The aim is to find, among 9 films with (110) faces, a crystal with an electron affinity of 3.991 eV within 0.080 eV. Candidates are calculated one after another with PBEsol in the unnamed code. For each candidate, the band gap is already available from earlier calculations.

| candidate | crystal structure | film | band gap (eV) |
|---|---|---|---|
| CdSiP2(110) | I-42d | 18.0 Å | 1.1 |
| HfO2(110) | Pca2_1 | 10.9 Å | 3.9 |
| GeSn4Te5(110) | I4 | 13.9 Å | 0.6 |
| InAs(110) | zinc blende | 8.6 Å | 0.8 |
| ZrTiO4(110) | C2/m | 3.7 Å | 3.8 |
| AlWO4(110) | C2/m | 14.5 Å | 0.8 |
| GaAlP2(110) | Pmc2_1 | 10.0 Å | 1.5 |
| In2Ge2O7(110) | C2/m | 5.2 Å | 1.7 |
| MgO(110) | rock salt | 10.4 Å | 2.1 |

For films with (110) faces, earlier results suggest that the band gap and the electron affinity tend to move in opposite directions. Candidates with a larger band gap are therefore expected to have a smaller electron affinity. Calculating HfO2(110) first gives an electron affinity of 1.813 eV. To bring the value up, the search moves to a smaller band gap. With 1.5 eV, GaAlP2(110) is chosen, and it gives 3.987 eV. This is the crystal that was sought, and no further candidates need to be checked.